Finding the biaxial strain in the (001) plane at which NaYAsBr (P4/mmm) reaches a target density

The question addressed here is the biaxial strain in the (001) plane needed for the density of NaYAsBr (P4/mmm) to reach 4.44 g/cm³ within 0.01 g/cm³. It is answered by optB88-vdW calculations run in SIESTA. Calculations are available only at -3, -2, -1 and 0 %.

A first calculation at 0 % yields 4.38 g/cm³.

It is known that stretching a crystal usually lowers its density. Given a result that is too low, the search continued with -1 %, which gave 4.45 g/cm³.

With this result inside the tolerance, the search is complete.

An interpolation between the calculated points puts exactly 4.44 g/cm³ at about -0.86 %.